The aim is to find the biaxial strain in the (001) plane at which SnO2 (rutile) has a volume per atom of 12.232 Å³, within 0.040 Å³. Method: rigid-ion Morse in LAMMPS. Runs are possible only at the following settings: -1.5, 0, +1.5 and +3 %.

Starting at −1.5 % gives 11.726 Å³. The value so far is too low. Since stretching a crystal usually gives it more volume, the next setting is +1.5 %. It gives 12.221 Å³. That result is close enough to 12.232 Å³. The search stops after two runs.